Sb2Se3 (Pnma): mean nearest-neighbour distance against strain along [001] under uniaxial stress

Which strain along [001] under uniaxial stress brings the mean nearest-neighbour distance of Sb2Se3 (Pnma) to 2.692 Å? We accept results within 0.001 Å. Each run is done with MACE at the MACE-MPA-0+D3(BJ) level. Runs can be done at -2, -1, 0, +1 and +2 % and nowhere else. Any answer has to come from one of these settings.

Starting point: 0 %. This gives 2.689 Å. Too low so far. We do not yet know which way to move, so we test +2 %. This gives 2.683 Å. A straight line through the last two runs reaches the target at about -1.0 %. The nearest available setting is -1 %, which gives 2.693 Å. This value is close enough to the target of 2.692 Å. The search took three runs.

This table gathers all runs described so far. Each row is one run, in order.

```
strain (%)  mean nearest-neighbour distance (Å)
0                                         2.689
2                                         2.683
-1                                        2.693
```